Among 12 films with (10-10) faces that contain nickel, we search for a surface energy of 1.3 J/m², with a tolerance of 0.1 J/m². The surface energy is calculated for one candidate after another, with PET-OMat-S in UPET. For each candidate, the mean nearest-neighbour distance is already known from earlier calculations. The table shows these values.

```
candidate        crystal structure    film  mean nearest-neighbour distance (Å)
Ni3C(10-10)                   R-3c   6.5 Å                               1.8362
NiPt(10-10)                   R-3m   6.3 Å                               2.5301
ThInNi(10-10)                P-62m  12.5 Å                               2.7982
NiCu(10-10)                   R-3m   5.7 Å                               2.4424
ZnNiSn2(10-10)               P-3m1   7.2 Å                               2.5481
CaNi2Si(10-10)            P6_3/mmc   6.8 Å                               2.4430
Al3NiCu2(10-10)              P-3m1   3.6 Å                               2.4702
NiMoP2(10-10)             P6_3/mmc   8.7 Å                               2.3089
InNi3(10-10)              P6_3/mmc   4.6 Å                               2.4253
ZnNiTe2(10-10)               P-3m1  11.0 Å                               2.6591
NiPd5(10-10)                 P-3m1   7.2 Å                               2.6197
Co3Ni2Ir(10-10)              P-3m1   6.6 Å                               2.4222
```

Among films with (10-10) faces that contain nickel, a larger mean nearest-neighbour distance mostly goes with a lower surface energy. This is known from earlier results. It guided my choice.

Our first candidate is NiPt(10-10), with a calculated surface energy of 2.1 J/m².

The result is above the target. The next candidate should have a larger mean nearest-neighbour distance. We choose ThInNi(10-10), at 2.7982 Å. It gives 1.2 J/m².

This result is within the tolerance, so the search is over. This is the crystal we wanted.